Goal: one of 13 selenium-doped crystals with a change in volume per atom of 5.6 %, within 0.3 %. Candidates are calculated singly with PBE in Quantum ESPRESSO.

Earlier calculations provide the distance to the site's neighbours for all candidates, as follows.

```
candidate  crystal structure                      defect  mean distance to neighbours (Å)
PdS                   P4_2/m  Se-doped, cell of 32 atoms                            2.451
AsH4F                 P6_3mc  Se-doped, cell of 36 atoms                            1.495
InBF4                   Pnma  Se-doped, cell of 24 atoms                            2.173
Al4P3N                 P-43m  Se-doped, cell of 32 atoms                            2.500
ZrNbN2                 P-3m1  Se-doped, cell of 32 atoms                            2.454
Ga3As2P                 P3m1  Se-doped, cell of 24 atoms                            2.611
GaP              zinc blende  Se-doped, cell of 32 atoms                            2.563
GaN              zinc blende  Se-doped, cell of 32 atoms                            2.390
Nb2WCN2                 P3m1  Se-doped, cell of 24 atoms                            2.396
KAuF4                 I4/mcm  Se-doped, cell of 24 atoms                            2.362
AlIn5N6                   R3  Se-doped, cell of 24 atoms                            2.586
Ga4AsP3                 P3m1  Se-doped, cell of 32 atoms                            2.568
InAlN2                  P3m1  Se-doped, cell of 36 atoms                            2.581
```

The choice follows what earlier results show for selenium-doped crystals, namely that the change in volume per atom tends to fall as the distance to the site's neighbours rises.

The first candidate is Se-doped KAuF4, with a change in volume per atom of 6.4 %.

Too high, so I move to a larger distance to the site's neighbours and pick Se-doped PdS (2.451 Å). The result is 0.9 %.

A straight line through the last two results puts the target at a distance to the site's neighbours of about 2.375 Å. Of the candidates left, Se-doped GaN comes nearest, with 2.390 Å, and it gives 5.8 %.

With this crystal the search is complete after three runs.